# Selection of a crystal of prescribed minimum optical phonon frequency from crystals of space group R3m

The target is a minimum optical phonon frequency of 33.3 cm⁻¹ ± 4.0 cm⁻¹. Among 12 crystals of space group R3m, candidates are calculated one by one using PET-OMAD-S (UPET).

For guidance, the already known mean atomic mass of the candidates is tabulated below.

```json
[
  {"candidate": "HfTi3CN3", "mean atomic mass (u)": 47.0},
  {"candidate": "Si7Sn", "mean atomic mass (u)": 39.4},
  {"candidate": "MgSe", "mean atomic mass (u)": 51.6},
  {"candidate": "CuRh2N2Cl2", "mean atomic mass (u)": 52.6},
  {"candidate": "GaIn6Sb7", "mean atomic mass (u)": 115.1},
  {"candidate": "MgHgS2", "mean atomic mass (u)": 72.3},
  {"candidate": "Zn3Al2Pt3", "mean atomic mass (u)": 104.4},
  {"candidate": "ZrHfTi2N4", "mean atomic mass (u)": 52.7},
  {"candidate": "K4ZnBiAs", "mean atomic mass (u)": 72.2},
  {"candidate": "MgZn4Te5", "mean atomic mass (u)": 92.4},
  {"candidate": "BBiAsP", "mean atomic mass (u)": 81.4},
  {"candidate": "TiTa2NbC4", "mean atomic mass (u)": 68.8}
]
```

Among crystals of space group R3m, previous calculations indicate that those with a higher mean atomic mass mostly have a lower minimum optical phonon frequency, which is used to select the next candidate.

For TiTa2NbC4, the first candidate, the calculated minimum optical phonon frequency is 92.1 cm⁻¹.

Since the result is too high, the next candidate has a higher mean atomic mass. Zn3Al2Pt3, with 104.4 u, gives 33.7 cm⁻¹.

With this result, the crystal matching the target of 33.3 cm⁻¹ is found.